Calculations with MACE-MPA-0 in MACE are made for one candidate at a time, to find which of 14 crystals that contain nickel has a volume per atom of 20.290 Å³ within 0.500 Å³. The mean atomic mass of each candidate is already known and is listed below.

| candidate | mean atomic mass (u) |
|---|---|
| HfCoNiSi2 (I-4m2) | 70.5 |
| NiB (Cmcm) | 34.8 |
| NiRhRu2 (P3m1) | 90.9 |
| Cd3Ni2AgPtSn3 (Pm) | 111.4 |
| In2NiAg (P2/m) | 99.1 |
| MnFeNi6 (Pmm2) | 57.9 |
| FeNi3Pt4 (P-4m2) | 126.5 |
| Zr2InNi2 (P4/mbm) | 82.9 |
| YFeNi3Cu (P-6m2) | 64.1 |
| FeCoNi2B4 (Cm) | 34.4 |
| MnNiAuGe (F-43m) | 95.8 |
| Ni2Pd2SiGe (P-6m2) | 71.8 |
| ZrHfCo2Ni2Si4 (C222) | 61.7 |
| Al8Ni6CuAg (Cmmm) | 46.2 |

Earlier results for crystals that contain nickel indicate that a higher mean atomic mass mostly comes with a larger volume per atom, and the candidates are chosen with this in mind.

1. MnFeNi6 is calculated first and yields 11.256 Å³.
2. This is too low, so a crystal with a higher mean atomic mass is taken next: Cd3Ni2AgPtSn3, with 111.4 u. It gives 19.998 Å³.

This crystal is therefore the one sought, and the search is ended.